## Crystals with the rock-salt structure selected by effective electron mass

Among 11 crystals with the rock-salt structure, one with an effective electron mass of 0.56 mₑ within 0.01 mₑ is sought. Candidates are calculated one after another using PBE in Elk. Before these calculations, the structures had been relaxed using PBEsol. From earlier calculations, the candidates have the following values of minimum direct gap.

| candidate | minimum direct gap (eV) |
|---|---|
| MgO | 4.746 |
| NaI | 3.742 |
| PbTe | 0.715 |
| NaBr | 4.234 |
| RbBr | 4.374 |
| NaF | 6.319 |
| RbI | 3.938 |
| MgS | 3.824 |
| BaTe | 1.901 |
| NaCl | 5.194 |
| CaSe | 2.924 |

Among crystals with the rock-salt structure, a larger minimum direct gap has in earlier results mostly gone together with a larger effective electron mass, and the selection follows this relation.

The first candidate is NaCl, with an effective electron mass of 0.40 mₑ.

Since the result is too low, NaF is chosen next for its larger minimum direct gap (6.319 eV). Its calculation yields 0.56 mₑ.

This crystal thus meets the target of 0.56 mₑ within the tolerance and ends the search after two runs.